**Screening films with (001) faces that contain oxygen by electron affinity**

This search covers 10 films with (001) faces that contain oxygen. The goal is an electron affinity of 4.4 eV, within 0.1 eV. Each candidate is calculated in turn with PBEsol in Quantum ESPRESSO. The following values of the band gap were calculated earlier. There is one per candidate.

\begin{tabular}{lrrr}
\hline
candidate & crystal structure & film & band gap (eV) \\
\hline
SiGeO4(001) & C2 & 19.0 Å & 2.81 \\
MoPbO4(001) & I4\_1/a & 6.0 Å & 3.01 \\
TiO2(001) & Pbcn & 9.8 Å & 2.58 \\
TaAlO4(001) & P2/c & 9.8 Å & 3.00 \\
MgSiO3(001) & C2/c & 9.8 Å & 3.06 \\
Ta2ZnO6(001) & P4\_2/mnm & 9.2 Å & 2.89 \\
NaClO3(001) & P2\_1/m & 6.2 Å & 5.37 \\
Sc2SnS2O3(001) & – & 10 Å, S at the surface & 0.68 \\
NaLiV2O6(001) & C2/c & 8.0 Å & 3.08 \\
CsReO4(001) & I4\_1/amd & 14.7 Å & 4.22 \\
\hline
\end{tabular}

Candidates are chosen with one trend in mind. In earlier results for films with (001) faces that contain oxygen, those with a larger band gap mostly show a smaller electron affinity.

The first candidate is Sc2SnS2O3(001). Its electron affinity comes out as 5.7 eV.

This is too high. So a crystal with a larger band gap is next: TiO2(001), with 2.58 eV. It gives 4.4 eV.

This crystal meets the target. No further candidates were checked.